Calculations with r2SCAN, performed in the unnamed code, are used to find the share of In replaced by Y at which In2O3 (Pbcn) has a volume per atom of 13.502 Å³, allowing a deviation of 0.060 Å³. Calculations are available only at the settings 0, 25, 62.5, 75 and 100 %.

Starting at 25 %, the calculation produces 12.741 Å³. A second point is needed, as the value is too low but one run cannot show which way to go. At 62.5 %, the result is 13.325 Å³.

The last two results, joined by a straight line, point to about 74 %. Since the nearest available setting is 75 %, the next run is made there. It gives 13.615 Å³. Although the target of 13.502 Å³ lies between the results for 62.5 % and 75 %, which are adjacent settings, neither result is within the tolerance. Of the two, 75 % comes closest, giving 13.615 Å³. Interpolating linearly between them, the target would be reached at about 70 %.